**The band gap as a criterion for choosing among crystals that contain aluminium**

We seek, among 9 crystals that contain aluminium, a crystal whose band gap is 1.3 eV, to within 0.1 eV. Candidates are calculated one after another with HSE06@PBE in GPAW 26.7.0. The structures used here come from an earlier relaxation with PBEsol. The mean atomic mass of every candidate is already known. The table lists it.

```
candidate     structure  mean atomic mass (u)
Y5AlN6             P31m                    46
Al3P2N           Cmc2_1                    26
Al4Bi2O9           Pbam                    45
LiNbAlSbO6           Pm                    34
AlTlAsP             R3m                    84
Al4Sb3As          P-43m                    69
YAl2Ga2InAs6         Cm                    71
Al7GaN8            Pmm2                    23
AlInAg2Se4          I-4                    84
```

Among crystals that contain aluminium, a higher mean atomic mass has in earlier results mostly gone together with a smaller band gap. The search draws on this tendency. Starting with AlTlAsP, we obtain 0.8 eV. Too low a result points to a crystal with a lower mean atomic mass. The choice is YAl2Ga2InAs6, with 71 u. It yields 1.3 eV. The tolerance is satisfied. The search ends with this crystal.